# The minimum direct gap of crystals of three elements: locating a chosen value

Which of 10 crystals of three elements has a minimum direct gap of 4.363 eV, within 0.100 eV? The minimum direct gap is calculated with LDA+U in SIESTA for one candidate at a time. Structural relaxation preceded these calculations and was done with PBE. Each candidate's mean atomic mass is known beforehand and appears in the table below.

| candidate | mean atomic mass (u) |
|---|---|
| Hf3TiO8 (C222) | 59.28 |
| TaAsO4 (Cmcm) | 53.31 |
| TiSiO4 (F-43m) | 23.32 |
| NbAsO4 (Cmcm) | 38.64 |
| InCuO2 (R-3m) | 52.59 |
| Si2CO6 (C2) | 18.24 |
| Si2GeO6 (C2) | 24.98 |
| ZrTi3O8 (P1) | 30.23 |
| BiAsO4 (Cmcm) | 57.98 |
| Si2SnO6 (C2) | 30.10 |

Earlier results for crystals of three elements show that those with a higher mean atomic mass mostly have a smaller minimum direct gap, which guides the choice among these candidates.

Calculated first, Si2CO6 gives 5.974 eV. Next, because the value is too high, comes ZrTi3O8, whose mean atomic mass of 30.23 u is higher. Its result is 2.931 eV. By a linear estimate from the last two results, the target corresponds to a mean atomic mass of about 24.59 u. The closest remaining candidate, Si2GeO6 at 24.98 u, gives 4.340 eV. Since this is within the tolerance of the target value, this crystal is the one that was looked for, found after three runs.